For TaWMo2P4 (Amm2), we search for the biaxial strain in the (001) plane that gives a volume per atom of 15.05 Å³ within 0.03 Å³. The runs use PET-OMat-S in UPET. Calculations are available only at -1, 0, +1 and +2 %.

At 0 %, the result is 14.89 Å³. The value so far is too low. Since stretching a crystal usually gives it more volume, the next run uses +1 %. It gives 15.07 Å³.

The result lies within the tolerance. The search ends after two runs. Interpolated, the setting for exactly 15.05 Å³ is about +0.89 %.